# Exercise: choosing among crystals of four elements by density

Find, among 11 crystals of four elements, one with a density of 5.42 g/cm³ within 0.10 g/cm³. Each candidate is calculated in turn with LDA in CP2K.

Each candidate's mean atomic mass is available from the start:

```
candidate           mean atomic mass (u)
AlGa2In3Sb6 (P31m)                   103
Ga2In2As3P (R3m)                      78
SiGeSn6O16 (Immm)                     45
Al5InSb5As (Pm)                       78
Ga3InSb2As2 (P3m1)                    90
GaB5As2N4 (P3m1)                      27
KYCdN2 (P-4m2)                        54
ScSbTe2S (R3m)                        91
Al5InPN5 (P3m1)                       29
Al4GaBN6 (Cm)                         23
Cd2SnPb2S5 (R3m)                      92
```

Guide: in earlier results for crystals of four elements, the density is mostly higher where the mean atomic mass is higher.

We start with Al5InPN5: 3.97 g/cm³.

Too low, so the next pick has a higher mean atomic mass: Ga2In2As3P, 78 u, giving 5.35 g/cm³.

This is the crystal sought, found after two runs.